### Matching a wanted band gap within crystals that contain sulfur

This search runs through 9 crystals that contain sulfur one by one. It stops at a band gap of 3.0 eV, within 0.1 eV. All calculations use mBJ in VASP. These calculations start from structures relaxed with PBE. Below, each candidate appears with its known mean atomic mass.

```
candidate,structure,mean atomic mass (u)
Pb4SeS3,P2/c,125.5
InAgSeS,I2_12_12_1,83.4
KCrSeS,R3m,50.5
Mg3B2S6,Pnnm,26.1
InPS3,Immm,48.4
YAgSO,I-4m2,61.2
Pb2SeS,R-3m,131.4
Zn2TeS,P6_3mc,72.6
Mg3ZnSeS3,Amm2,39.2
```

Earlier results cover crystals that contain sulfur. In these, the band gap is mostly smaller where the mean atomic mass is higher. The search uses this as a guide.

The opening candidate, KCrSeS, yields 2.0 eV.

The result is too low. Next is Mg3B2S6, with a lower mean atomic mass (26.1 u). It gives 3.0 eV.

This is the crystal sought. The search ends.